## Elastic constant C11 across crystals that contain niobium: a screening study

This search covers 12 crystals that contain niobium, and the aim is an elastic constant C11 of 300.22 GPa within 10.00 GPa. Candidates are calculated one by one with PET-OMat-S in UPET 0.3.1.

From earlier calculations, the formation energies of the candidates are as follows.

| candidate | structure | formation energy (eV/atom) |
|---|---|---|
| NbW4C5 | I4/mmm | 0.09 |
| TaNbCrN3 | P3m1 | −0.77 |
| LuNbMo4 | F-43m | 0.03 |
| NbNiWSi6 | I4mm | −0.28 |
| Cs3NbAl2Ge3 | P-62m | 0.16 |
| Ta2NbSiC2 | I4mm | −0.32 |
| NbCoB | P-62m | −0.52 |
| NbAlWC | P-3m1 | −0.27 |
| TiNb2MoN4 | P3m1 | −1.02 |
| HfNbW2C3 | R3m | −0.36 |
| TaNbW2 | P4/mmm | −0.05 |
| HfNbWC3 | P3m1 | −0.48 |

In earlier results for crystals that contain niobium, the elastic constant C11 is mostly lower where the formation energy is higher. This is used to choose the next candidate.

1. The search opens with TiNb2MoN4, which gives 519.46 GPa.
2. With the result too high, HfNbWC3 is chosen for its higher formation energy of −0.48 eV/atom. It yields 499.89 GPa.
3. Too high. Next comes LuNbMo4, whose formation energy is higher, at 0.03 eV/atom, and its result is 246.68 GPa.
4. Linear estimation from the last two results suggests a formation energy of about −0.08 eV/atom. With −0.05 eV/atom, TaNbW2 is the nearest candidate left. It yields 307.90 GPa.

With this result, the crystal sought has been found.